The aim is to determine the pressure at which the density of CaWO3 (cubic perovskite) reaches 7.436 g/cm³ to within 0.010 g/cm³. The question is addressed through calculations with r2SCAN in GPAW. Runs were possible at 0, 2, 4 and 6 GPa only, and the discussion below is confined to these settings.

The search begins at 0 GPa, where the result is 7.399 g/cm³. At 2 GPa, the calculation gives 7.466 g/cm³. This setting was selected because the preceding value was too low and because pressure raises the density. A linear interpolation between the results for 0 GPa and 2 GPa suggests that the target of 7.436 g/cm³ would be reached at approximately 1.1 GPa. These two settings are neighbours, however, and neither yields a result within the tolerance, so the search ends without a match. The closer of them is 2 GPa, with 7.466 g/cm³.